The aim of this search is to find the biaxial strain in the (0001) plane at which the band gap of PbIBr (P3m1) reaches 2.218 eV, within 0.004 eV. Each setting is checked by a calculation with rev-vdW-DF2 in VASP 6.6.1. Calculations are limited to a fixed set of settings, namely -0.8, 0, +0.8 and +1.6 %.

At 0 %, the starting point, the result is 2.284 eV. This is too high, and a single run does not show which way the setting should move, so a second run follows at +0.8 %. It gives 2.271 eV. The direction of the last step was right but its size was too small, so +1.6 % is tried next and gives 2.218 eV. The target is met at +1.6 %, with 2.218 eV, and the workflow finishes after three runs.